Among 11 crystals that contain zirconium, we look for a band gap of 2.2 eV, give or take 0.2 eV. The candidates are calculated one after another using PW91 in SIESTA. The geometries used here come from an earlier relaxation with PBE. Below, each candidate is listed with its mean atomic mass, which we already know.

```
candidate   structure  mean atomic mass (u)
Y2Zr2O7         Fd-3m                 42.93
ZrHfO4          P-4m2                 55.62
ZrHfRe2Si2      P-62m                116.38
Sr2ZrHfO6      P4/mmm                 54.09
Zr2HfGe3O9      P-3m1                 48.19
ZrTiPb2O6        I4mm                 64.95
ZrNbC2          P-6m2                 52.04
ZrHfPb2O6        I4mm                 78.01
Zr3HfO8          Pmmm                 48.35
ZrNbPb2O6        I4mm                 69.45
ZrSiO4          F-43m                 30.55
```

Earlier results for crystals that contain zirconium show that those with a higher mean atomic mass mostly have a smaller band gap. We use this to guide the choice. We start with ZrHfO4, whose band gap comes out as 4.2 eV. We need to come down, so we try a higher mean atomic mass: ZrHfPb2O6 at 78.01 u, which gives 2.2 eV. That matches the target of 2.2 eV, so this is the crystal we were looking for, found after two runs.